### Pressure as a control parameter for the density of ZrSnPb2O6 (Amm2)

For ZrSnPb2O6 (Amm2), the pressure is sought at which the density comes to 8.511 g/cm³, with a tolerance of 0.030 g/cm³. Each run is a PET-OMat-S calculation in UPET. Calculations are available only at 0, 3, 6 and 9 GPa.

The search starts at 0 GPa, where the result is 8.145 g/cm³. So far the value is too low. It is known that pressure raises the density. The next run accordingly used 3 GPa and obtained 8.344 g/cm³. A straight line through the previous two results crosses the target at about 5.5 GPa. Taking the nearest available setting, 6 GPa, yields 8.522 g/cm³. The value falls within the tolerance, which ends the search after three runs.

Every run mentioned above appears in the following table, ordered as the runs were carried out.

| pressure (GPa) | density (g/cm³) |
|---|---|
| 0 | 8.145 |
| 3 | 8.344 |
| 6 | 8.522 |